### Finding the strain along [111] under uniaxial stress that gives NaF (rock salt) a chosen volume per atom

This protocol describes a search for the strain along [111] under uniaxial stress at which the volume per atom of NaF (rock salt) equals 12.57 Å³ within 0.01 Å³. All runs use PBEsol in Quantum ESPRESSO 7.5. No settings other than -1, 0, +1 and +2 % can be used for a run.

We start at +2 % and obtain 12.65 Å³.

Known from physics: stretching a crystal usually gives it more volume. With the current value too high, the search moves to 0 % and obtains 12.53 Å³.

A straight line through the last two runs reaches the target at about +0.7 %. The nearest available setting is +1 %, which gives 12.59 Å³.

Result of the search: no setting found. Neighbouring settings 0 % and +1 % give values on either side of the target of 12.57 Å³, and both are outside the tolerance. Closest setting: +1 %, at 12.59 Å³. Linear estimate for the target: about +0.7 %.

The table below lists every run described above, in the order in which it was made.

```
strain (%),volume per atom (Å³)
2,12.65
0,12.53
1,12.59
```